Calculations with PET-MAD-S 1.6 in UPET 0.3.1 are used to find the biaxial strain in the (11-20) plane at which InCuO2 (P6_3/mmc) has an in-plane stress of 4.1 GPa, within 0.4 GPa. Runs are possible only at the following settings: -1.6, -0.8, +0.8 and +1.6 %.

The first run, at -1.6 %, gives -4.4 GPa. The value obtained so far is too low. Since more stretching needs more tensile stress, +0.8 % was run next, and 2.1 GPa was obtained. A linear estimate from the last two runs places the target at about +1.54 %. The run is made at +1.6 %, the nearest available setting, and gives 4.1 GPa. The tolerance is met, and the search is concluded after three runs.